I wanted to know at which biaxial strain in the (0001) plane the mean nearest-neighbour distance of Al (hcp) reaches 2.851 Å, within 0.003 Å. I answered this with calculations using PBE in CP2K 2026.2. I can only run the calculation at the following settings: -1, -0.5, 0, +0.5 and +1 %.

A first calculation at 0 % gives 2.837 Å.

The current value is too low. From physics, stretching a crystal usually moves its atoms apart. The next setting is therefore +0.5 %, and there the value is 2.851 Å.

With this result the search is finished, after two runs in total.